On the thickness of a film with (0001) faces required for a given mean nearest-neighbour distance in Au (hcp)

Using LAMMPS 22 Jul 2025 and EAM, a series of runs was performed on Au (hcp) to locate the thickness of a film with (0001) faces at which its mean nearest-neighbour distance equals 2.8187 Å within 0.0020 Å. Runs can be carried out at 7.3, 12.2, 17 and 21.9 Å and at no other settings.

At 21.9 Å, the initial calculation yields 2.8458 Å. With the first run at the outermost setting and its value too high, only settings on the opposite side are left to consider. The next run, at 17 Å, gives 2.8356 Å. The last step went in the right direction but not far enough, so the next run is at 12.2 Å, which gives 2.8186 Å. The result is within the tolerance, so no further runs are needed. The search required three runs in total.